Identifying a crystal with a target volume per atom among crystals that contain titanium

We sought, among 9 crystals that contain titanium, a crystal with a volume per atom of 14.16 Å³ to within 0.20 Å³. Candidates were calculated one after another with LDA using SIESTA. For all candidates, the mean atomic mass is known in advance, as listed below.

```json
[
  {"candidate": "TiVN2", "structure": "P-3m1", "mean atomic mass (u)": 32},
  {"candidate": "TiH2", "structure": "fluorite", "mean atomic mass (u)": 17},
  {"candidate": "TiNb2CN2", "structure": "P3m1", "mean atomic mass (u)": 46},
  {"candidate": "Ti3VSi4", "structure": "Pmmm", "mean atomic mass (u)": 38},
  {"candidate": "Ti2Al", "structure": "P6_3/mmc", "mean atomic mass (u)": 41},
  {"candidate": "TiVSi4", "structure": "Amm2", "mean atomic mass (u)": 35},
  {"candidate": "TiPt", "structure": "R-3m", "mean atomic mass (u)": 121},
  {"candidate": "Ti2CS", "structure": "P6_3/mmc", "mean atomic mass (u)": 35},
  {"candidate": "TiCoMo", "structure": "Ima2", "mean atomic mass (u)": 68}
]
```

Earlier results for crystals that contain titanium show that those with a higher mean atomic mass mostly have a larger volume per atom. This trend was used to guide the choice among the candidates.

The search started with TiH2, whose volume per atom comes out as 6.83 Å³.

Since the result is too low, TiCoMo, whose mean atomic mass is higher at 68 u, was calculated next, giving 13.39 Å³.

The value lies below the target. The next candidate, TiPt, has a higher mean atomic mass of 121 u and gives 14.96 Å³.

With the target set at 14.16 Å³, the search did not yield a matching crystal. The rule applied throughout, together with the results obtained, constrains the mean atomic mass of the wanted crystal to lie between 68 u and 121 u. None of the candidates not yet examined falls in this window, and the best approximation remains TiCoMo, with 13.39 Å³.